The search concerned 12 films that contain oxygen. A band gap of 4.387 eV, with a tolerance of 0.200 eV, was to be found, and the candidates were calculated one at a time at the r2SCAN level with VASP. The candidates are listed below together with their mean nearest-neighbour distance, taken from earlier calculations.

| candidate | crystal structure | film | mean nearest-neighbour distance (Å) |
|---|---|---|---|
| GeO2(0001) | P3_221 | 11.4 Å | 1.74 |
| NbVO4(100) | P-42_1m | 9.4 Å | 1.90 |
| TaNbO5(010) | P2_1/m | 3.8 Å | 1.85 |
| Nb2O5(110) | C2/m | 7.3 Å | 1.83 |
| MgO(110) | rock salt | 6.0 Å | 1.99 |
| AgReO4(001) | I4_1/a | 8.5 Å | 1.87 |
| CdO(110) | rock salt | 5.0 Å | 2.31 |
| MgGeO2(001) | Pnma | 5.0 Å | 1.88 |
| Ti2NbWO8(001) | Immm | 10.2 Å | 1.92 |
| Sr2PdO3(001) | Immm | 19.1 Å | 2.18 |
| SiGeO4(001) | P2_1/c | 9.4 Å | 1.72 |
| BaMgC2O6(11-20) | R-3m | 7.5 Å | 1.50 |

The selection is guided by earlier results for films that contain oxygen, in which a larger mean nearest-neighbour distance mostly went with a smaller band gap.

The first candidate was Sr2PdO3(001), for which a band gap of 0.548 eV was obtained. Since the last result was too low, a candidate with a smaller mean nearest-neighbour distance was taken. For SiGeO4(001) (1.72 Å), 3.342 eV was obtained. A linear estimate from the last two results placed the target at a mean nearest-neighbour distance of about 1.55 Å. The nearest candidate left was BaMgC2O6(11-20) (1.50 Å), which gave 4.444 eV. This crystal is therefore the one that was sought, and the search is ended.